A target change in volume per atom of −3.7 %, with a tolerance of 0.1 %, is set for MgO (rock salt). The required pressure is located by calculations with PBE in GPAW 26.7.0. Runs are possible only at the following settings: 1.5, 3, 4.5 and 6 GPa.

The first run, at 4.5 GPa, gives −2.8 %.

This is too high, and one run does not show which way to go, so a second run is made at 3 GPa. It gives −1.9 %.

A linear estimate from the last two runs places the target at about 6.0 GPa. The run is made at 6 GPa, the nearest available setting, and gives −3.6 %.

The result is close enough to −3.7 %, so the search is ended. In total, three runs were made.

All runs described above are listed below in the order in which they were made.

```
pressure (GPa)  change in volume (%)
4.5                             −2.8
3                               −1.9
6                               −3.6
```